For MgTe2 (Pa-3) we ask which share of Mg replaced by Ca gives a band gap of 1.19 eV within 0.03 eV. The answer comes from a series of PBE calculations carried out in CP2K. The crystal structures were relaxed beforehand with a different method, r2SCAN. We can only run the calculation at the following settings: 0, 25, 50, 75 and 100 %.

Our first calculation is at 100 %. It gives 1.73 eV. With the first run at one end of the range giving too high a value, the search can only continue toward the other end. The next step is 75 %, which yields 1.66 eV.

The last step went the right way but not far enough, so we go further, to 50 %. This gives 1.35 eV. Right direction, not yet far enough. Going on to 25 % gives 1.19 eV. This is close enough to 1.19 eV, so the search is complete after four runs.